Among 11 crystals of two elements, I looked for one with a minimum direct gap of 2.434 eV, within 0.200 eV, calculating the minimum direct gap with TPSS in VASP for one candidate at a time. The calculations used crystal structures that had previously been relaxed with r2SCAN.

Each candidate's mean atomic mass, known in advance, is given below:

```
candidate      mean atomic mass (u)
Y2O3 (Pbcn)                    45.2
GeO2 (Pbca)                    34.9
Y2O3 (Pnma)                    45.2
Y2O3 (Ia-3)                    45.2
ZrO2 (C2/m)                    41.1
RbSb2 (C2/m)                  109.7
ZrO2 (Pbca)                    41.1
TiO2 (C2/m)                    26.6
Si3Ge5 (Pmm2)                  55.9
SnO2 (Fddd)                    50.2
ZrO2 (P3_121)                  41.1
```

To choose the next candidate, I relied on earlier results for crystals of two elements: those with a higher mean atomic mass mostly show a smaller minimum direct gap.

For Y2O3 (Pnma), the first candidate, the result was 2.835 eV.

As the value was too high, I moved to SnO2, whose mean atomic mass of 50.2 u is higher. It gave 2.268 eV.

This is the crystal I was looking for, so the search ends here.